Ga3InN4 (P-4m2): finding the right biaxial strain in the (001) plane for a target density

Goal for Ga3InN4 (P-4m2): find the biaxial strain in the (001) plane at which its density reaches 6.48 g/cm³, within 0.01 g/cm³. We calculate this with PBEsol in VASP. The available settings are limited to -1.2, 0, +1.2 and +2.4 %, and the answer must be sought among these.

We started at 0 % and got 6.41 g/cm³.

With the value too low and knowing that stretching a crystal usually lowers its density, we step over to -1.2 %. That run gives 6.48 g/cm³. That meets the target: -1.2 % gives 6.48 g/cm³, after two runs.